This search goes through 11 crystals of two elements to find one with a density of 4.5 g/cm³ within 0.2 g/cm³. Candidates are calculated one by one using PBE in the unnamed plane-wave code. We already know the mean atomic mass of all candidates. Here it is:

| candidate | structure | mean atomic mass (u) |
|---|---|---|
| BiTe | NiAs type | 168 |
| Au2W | Pn-3m | 193 |
| Zr4B | P6/mmm | 75 |
| Au2Br | I4/mmm | 158 |
| CuS3 | Cu3Au type | 40 |
| ZnRe | CsCl type | 126 |
| HgF3 | Fm-3m | 64 |
| Be2B3 | R-3c | 10 |
| SnO2 | P3_221 | 50 |
| Zr5F | P-6m2 | 79 |
| Ga3Ir2 | P6/mmm | 119 |

Within crystals of two elements, earlier results link the two properties. Crystals with a higher mean atomic mass mostly have a higher density, and we pick the next candidate with this in mind.

Our first candidate, Au2Br, gives a density of 10.0 g/cm³. That is too high, so we move to a crystal with a lower mean atomic mass: HgF3, at 64 u. It gives 9.0 g/cm³. To bring the result down, we choose CuS3, whose mean atomic mass of 40 u is lower. Its result is 4.2 g/cm³. A straight line through the last two results puts the target at a mean atomic mass of about 42 u. Among the remaining candidates, SnO2 comes nearest (50 u), and it gives 4.5 g/cm³. That matches the target within the tolerance, and the search ends with this crystal.